The question here is at which strain along [110] under uniaxial stress the volume per atom of AlSb (zinc blende) reaches 30.50 Å³, within 0.02 Å³. We answer it with PBE calculations in VASP. Runs can be done at -1.6, -0.8, 0, +0.8 and +1.6 %, but not at any setting in between or beyond.

Our starting point is 0 %, which gives 30.25 Å³.

Physics helps here: stretching a crystal usually gives it more volume. As the current value is too low, we move to +1.6 %. The result is 30.49 Å³.

That is close enough to the target of 30.50 Å³, so the search ends after two runs.